Target: a maximum zone-centre phonon frequency without LO shift of 711.8 cm⁻¹ (tolerance 1.0 cm⁻¹) for WN (wurtzite), to be reached by adjusting the biaxial strain in the (0001) plane. Method PBE, code SIESTA 5.4.2. No settings other than -3.6, -2.4, -1.2 and 0 % can be run.

Run 1, at -2.4 %: 727.8 cm⁻¹. Since one run cannot show the direction, and the value is above the target, the next run is at -1.2 %. It yields 718.7 cm⁻¹. The last two results, joined by a straight line, reach the target at about -0.3 %. At 0 %, the nearest available setting, the result is 712.4 cm⁻¹. This matches the target within tolerance. Three runs in total.

The runs are summarized below in the order in which they were performed.

```
strain (%)  max. phonon at Γ, no LO shift (cm⁻¹)
-2.4                                       727.8
-1.2                                       718.7
0                                          712.4
```